The question was at which biaxial strain in the (100) plane the volume per atom of TaSbO5 (Pm) reached 13.93 Å³, within 0.02 Å³. We answered it with SevenNet-0 calculations in SevenNet 0.13.0. We could run the calculations at -1.6, -0.8, +0.8 and +1.6 % and at no other settings.

First we tried -0.8 %. That gave 14.04 Å³.

So far the result was too high. It is known that stretching a crystal usually gives it more volume. That pointed to -1.6 % as the next setting. The run gave 13.93 Å³. The result was close enough to the target of 13.93 Å³. The search ended after two runs.